For MgAg (CsCl type), we look for the pressure at which the volume per atom comes to 16.967 Å³, allowing a deviation of 0.090 Å³. Each run uses r2SCAN in VASP 6.6.1. Calculations are available only at the following settings: 0, 2.5, 5 and 10 GPa.

To start, we try 0 GPa, which gives 17.961 Å³.

So far the result is too high. We know that pressure lowers the volume per atom. Following that, the next run uses 5 GPa and yields 16.904 Å³. Here the result meets the target within the tolerance, and the search is complete after two runs.